Screening crystals of space group P4/mmm for a target density

Using PBE in VASP 6.6.1, I went through 13 crystals of space group P4/mmm one at a time to find one with a density of 2.9 g/cm³, allowing 0.4 g/cm³.

The table below gives the known mean atomic mass of each candidate.

| candidate | mean atomic mass (u) |
|---|---|
| WGe | 128 |
| Ta2Rh | 155 |
| Lu4SiF | 124 |
| TiMoSi6 | 39 |
| GaBiTe2Se | 123 |
| ScGa4 | 65 |
| Al3Co2Ni | 43 |
| KZn5Pd | 67 |
| Al3O2 | 23 |
| Zn3Bi2 | 123 |
| BeSe5 | 67 |
| MgZr2N2 | 47 |
| ScSi2 | 34 |

For crystals of space group P4/mmm, a higher mean atomic mass had mostly gone with a higher density in earlier results. I chose candidates with that in mind. I started with ScGa4, which gave 5.2 g/cm³. Too high, so I moved to a lower mean atomic mass and tried ScSi2, whose mean atomic mass is 34 u. The result was 2.8 g/cm³. That matched the target of 2.9 g/cm³ within the tolerance, which made this crystal the answer.